I wanted one of 12 crystals that contain oxygen with a density of 2.36 g/cm³, within 0.20 g/cm³. The candidates were calculated one by one with PBE in VASP.

The mean atomic mass is already known for every candidate:

```
candidate          mean atomic mass (u)
CaH12Cl2O6 (P321)                 10.43
CdSi4O (F-43m)                    40.12
Al3BiO3 (P2_1/m)                  48.27
Sn2TeO3 (P6mm)                    68.84
SnO2 (P-1)                        50.24
GaO (CsCl type)                   42.86
SnO3 (Im-3m)                      41.68
MgSn2O3 (P6/mmm)                  51.62
Sc2HfO3 (P-3m1)                   52.73
As2O (Immm)                       55.28
CaAl4O (P4/mmm)                   27.33
Be3TeO2 (P6/mmm)                  31.11
```

Earlier results for crystals that contain oxygen show that a higher mean atomic mass mostly goes with a higher density, so that's a useful guide for picking the next candidate.

First up: CaH12Cl2O6, with a density of 1.68 g/cm³. The value falls short, so the search moves to a higher mean atomic mass. CaAl4O, with 27.33 u, comes out at 2.28 g/cm³. This crystal fits 2.36 g/cm³, which means the search is over after two runs.